I tried to identify which of 11 crystals of space group P4mm that contain germanium has a density of states near the Fermi level matching 0.677 states/eV per atom within 0.010 states/eV per atom. For this I ran PBE calculations in VASP, one candidate at a time. All structures were taken from an earlier relaxation with PBEsol. I started from the known mean atomic mass of the candidates, listed below.

| candidate | mean atomic mass (u) |
|---|---|
| LiYZn4Ge4 | 64.79 |
| IrRuSiGe | 98.50 |
| LiLaZn4Ge4 | 69.79 |
| WMoSi3Ge | 72.78 |
| LiScZn4Ge4 | 60.39 |
| NiRuSiGe | 65.12 |
| Hf2V2SiGe | 93.26 |
| Nb2V2SiGe | 64.74 |
| Pt2SiGe | 122.72 |
| V2Mn2SiGe | 52.08 |
| Zr2V2SiGe | 64.17 |

My choice was guided by a trend in earlier results for crystals of space group P4mm that contain germanium: those with a higher mean atomic mass mostly have a lower density of states near the Fermi level.

My first calculation was for Hf2V2SiGe, with a result of 0.430 states/eV per atom. To bring the result up, I went to Zr2V2SiGe, which has a lower mean atomic mass (64.17 u). Its result was 0.477 states/eV per atom. This was too low, so I chose a crystal with a lower mean atomic mass next: V2Mn2SiGe, whose mean atomic mass is 52.08 u. It gave 0.684 states/eV per atom. That meets the target of 0.677 states/eV per atom within the tolerance, so this is the crystal I wanted, found after three runs.